Matching a cohesive energy specification within crystals of space group R3m

Question: which of 9 crystals of space group R3m has a cohesive energy of 4.47 eV/atom, within 0.07 eV/atom? The cohesive energy is calculated for one candidate at a time with RPA@HF in VASP 6.6.1. Relaxation of the crystal structures had been carried out with HSE06+D3 beforehand. Known values of mean atomic mass for all candidates are given in the following table.

| candidate | mean atomic mass (u) |
|---|---|
| CuCN | 30 |
| InBiS3 | 84 |
| InBiTe3 | 141 |
| AuCN | 74 |
| AgCN | 45 |
| TeCO | 52 |
| InBiSe3 | 112 |
| CSO | 20 |
| SeCO | 36 |

Among crystals of space group R3m, a higher mean atomic mass has mostly gone with a lower cohesive energy in earlier results, and the search uses this as a guide.

The first candidate is TeCO, and its cohesive energy comes out as 3.81 eV/atom. With the result too low, the search moves to CSO, whose mean atomic mass is 20 u, a lower value. It yields 4.46 eV/atom. That matches the target of 4.47 eV/atom, and the search ends after two runs.